Using PBE in VASP 6.6.1, runs at several settings of the strain along [0001] under uniaxial stress are made until the minimum direct gap of Mg2ZnO3 (P-3m1) lies within 0.010 eV of 2.907 eV. The available settings are limited to 0, +1, +2 and +3 %.

We start at 0 %, which gives 2.981 eV. Settings on only one side remain after the first run, at an extreme setting, returned a value that is too high. Running +1 % next gives 2.911 eV. With this result inside the tolerance, the search is complete after two runs.